At which biaxial strain in the (001) plane does the mean nearest-neighbour distance of LuAu (CsCl type) reach 3.027 Å, within 0.002 Å? We answer this with PBEsol calculations in the unnamed plane-wave code. Calculations can be done at -1.5, 0, +1.5 and +3 % only, which sets the resolution of the answer.

The first run, at 0 %, gives 3.012 Å. So far the result is too low. It is known that stretching a crystal usually moves its atoms apart. This points to +3 % as the next setting, which yields 3.041 Å. A straight line through the last two runs reaches the target at about +1.6 %. The nearest available setting is +1.5 %, which gives 3.028 Å. With this, the target is met and the search is complete.